Which of the crystals that contain magnesium has the wanted band gap

Among 13 crystals that contain magnesium, we look for a band gap of 0.76 eV within 0.10 eV. Candidates are run one after another, with PBE in SIESTA 5.4.2.

The table lists the mean nearest-neighbour distance of each candidate from earlier calculations.

\begin{tabular}{lr}
\hline
candidate & mean nearest-neighbour distance (Å) \\
\hline
Mg7ZnTeSeS6 (Cm) & 2.49 \\
MgZnO2 (Pmn2\_1) & 2.00 \\
Sr2MgReO6 (Fm-3m) & 2.12 \\
SrMg2Sb2 (P-3m1) & 3.01 \\
RbMgInP2 (P-4m2) & 2.80 \\
Mg4CuBi2Sb3 (Pm) & 2.82 \\
MgCdSeS (Pmm2) & 2.55 \\
MgO (zinc blende) & 2.01 \\
Li2MgC2O6 (R-3) & 1.50 \\
Mg4ZnTe3S2 (R3m) & 2.61 \\
MgPd3 (I4/mmm) & 2.80 \\
MgCu2SnS4 (I-4) & 2.37 \\
MgZn3S4 (P-43m) & 2.38 \\
\hline
\end{tabular}

For crystals that contain magnesium, those with a larger mean nearest-neighbour distance mostly have a smaller band gap. We use this to choose the next candidate. For Mg4ZnTe3S2, the first candidate, the band gap is 1.37 eV. Since the result is too high, the next candidate has a larger mean nearest-neighbour distance: RbMgInP2, at 2.80 Å, giving 0.79 eV. That is the crystal we were after. The search ends.